The question here is which share of S replaced by Se gives Sb2S3 (R-3m) a density of 5.967 g/cm³, to within 0.060 g/cm³. Calculations with PBEsol+D3, run in SIESTA, are used to answer it. We can perform runs at 0, 16.7, 50, 83.3 and 100 %, but at no other settings.

Starting at 50 %, the result is 5.534 g/cm³.

A second run at 0 % is needed, as the value is too low and one point alone cannot show which way to go. It yields 4.903 g/cm³.

A linear estimate from the last two points puts the target near 84 %, so the run is made at 83.3 %, the closest setting available, and gives 5.935 g/cm³.

The result lies close enough to the target of 5.967 g/cm³, and the search stops after three runs.